This search looks for the share of C replaced by Si that brings the mean nearest-neighbour distance of C (diamond) to 1.533 Å, within 0.040 Å, using optB88-vdW in VASP 6.6.1. The settings open to us are limited to 0, 37.5, 50, 87.5 and 100 %.

A first calculation at 37.5 % yields 1.752 Å. The result lies above the target, so a second run at 0 % is needed to find the direction. It gives 1.549 Å. The search ends with this run, as the result lies within the tolerance.